At which biaxial strain in the (0001) plane does the elastic constant C13 of AlN (wurtzite) come to 100.42 GPa, within 0.70 GPa? Calculations with PBEsol in Quantum ESPRESSO 7.5 answer this. You may choose from -2, -1, 0, +1 and +2 %, and no other settings are possible.

The search begins at 0 %, which gives 106.88 GPa. Next, to find out which way to move from a value that is too high, we run at -2 %: 114.43 GPa. Drawing a straight line through the last two results gives an estimate of about +1.7 %. We run at +2 %, the nearest available setting, and get 100.34 GPa. That is close enough to 100.42 GPa to lie within the tolerance, so the search stops after three runs.